Calculations with SevenNet-0 in SevenNet were run on 10 crystals of four elements, one at a time, to find one whose volume per atom reached 50.5 Å³ within 0.2 Å³.

Listed below is the mean atomic mass of each candidate, known in advance.

| candidate | mean atomic mass (u) |
|---|---|
| Sr2CuTeO6 (Fm-3m) | 46.24 |
| YTiCoNi (Pmc2_1) | 63.60 |
| Cs3Sn2PbI9 (P-3m1) | 132.36 |
| Cd2Fe6CN (P4/mmm) | 58.59 |
| ScGe2BiO6 (Amm2) | 49.52 |
| Al4NiCu2Ru (Cmmm) | 49.35 |
| Ti3Nb2Cr3N8 (Pm) | 37.34 |
| La2Zn3Ni4Ge3 (P6/mmm) | 77.22 |
| Li4TeSeO8 (Amm2) | 25.88 |
| Ca2TiBiO6 (Fm-3m) | 43.30 |

Among crystals of four elements, a higher mean atomic mass had mostly gone with a larger volume per atom in earlier results. The search was steered by this.

1. Started with Cd2Fe6CN, which gave 11.6 Å³.
2. Since the value was too low, the next candidate needed a higher mean atomic mass. La2Zn3Ni4Ge3, at 77.22 u, was run and gave 17.0 Å³.
3. To bring the value up toward the target, a higher mean atomic mass was tried: Cs3Sn2PbI9, at 132.36 u, which gave 50.5 Å³.

Its result lay within the tolerance, so this was the crystal looked for. The search ended after three runs.